Finding a target change in volume per atom among point defects in crystals that contain gallium

Which of these 9 point defects in crystals that contain gallium reaches a change in volume per atom of 0.476 % within 0.100 %? Running them in turn with LDA in GPAW.

The table lists the distance to the site's neighbours for each candidate. These values come from earlier calculations.

```
candidate   crystal structure                                           defect  mean distance to neighbours (Å)
GaInBi2                 P-4m2                                           25% Sn                             3.26
AlGa2Sb3               C222_1                                           25% Mg                             2.73
AlGaIn4As6               P3m1                       Si-doped, cell of 36 atoms                             2.39
Ga2AsBr                   R3m  25% S, −0.5% biaxial strain in the (0001) plane                             2.41
AlGa5As5P                P3m1                                         6.67% Te                             2.66
Ga4CuRu                  Pmmm                       Pt-doped, cell of 24 atoms                             2.59
Ga3In3As5P               Pmm2                                            20% S                             2.53
GaCuSe2                 I-42d                       Cd-doped, cell of 32 atoms                             2.56
Ga4Se3S                  P3m1                                         6.25% Si                             2.37
```

For point defects in crystals that contain gallium, a larger distance to the site's neighbours mostly goes with a larger change in volume per atom. That is from earlier results. We use it to pick the next candidate.

First calculation, Cd-doped GaCuSe2: 0.970 %.

The value is too high. With a smaller distance to the site's neighbours of 2.53 Å, Ga3In3As5P with 20% S is next and gives 0.484 %.

This is the crystal we were looking for. The search ends.